# Finding the biaxial strain in the (001) plane that gives Sr3Ti2RuO9 (P4/mmm) a chosen volume per atom

For Sr3Ti2RuO9 (P4/mmm), the volume per atom should reach 12.50 Å³, give or take 0.02 Å³. The setting varied is the biaxial strain in the (001) plane, and each run uses MACE-MPA-0 in MACE 0.3.16. Runs are available only at the following settings: 0, +0.75, +1.5 and +2.25 %.

The search starts at 0 %, which gives 12.38 Å³. So far the result is too low. It is known that stretching a crystal usually gives it more volume, which points the search toward +1.5 %. That run gives 12.61 Å³. A linear estimate based on the last two runs suggests +0.78 %. Since +0.75 % is the nearest setting available, that is where the next run goes. It gives 12.49 Å³. That falls within the tolerance, which completes the search in three runs.